Target mean nearest-neighbour distance of Si3GeSnC3 (Pm): scan in strain along [001] under uniaxial stress

At which strain along [001] under uniaxial stress does Si3GeSnC3 (Pm) reach a mean nearest-neighbour distance of 1.978 Å, within 0.001 Å? This is determined by calculations with r2SCAN in VASP 6.6.1. Calculations are available only at -0.75, 0, +0.75 and +1.5 %.

A first calculation at +1.5 % gives 1.987 Å. The current value is too high. Since stretching a crystal usually moves its atoms apart, the next setting is +0.75 %, which gives 1.985 Å. The previous step was too small. Going further, to −0.75 %, gives 1.978 Å. This is within the tolerance, and the search ends.

The following table lists every run described above, in order of execution.

| strain (%) | mean nearest-neighbour distance (Å) |
|---|---|
| 1.5 | 1.987 |
| 0.75 | 1.985 |
| −0.75 | 1.978 |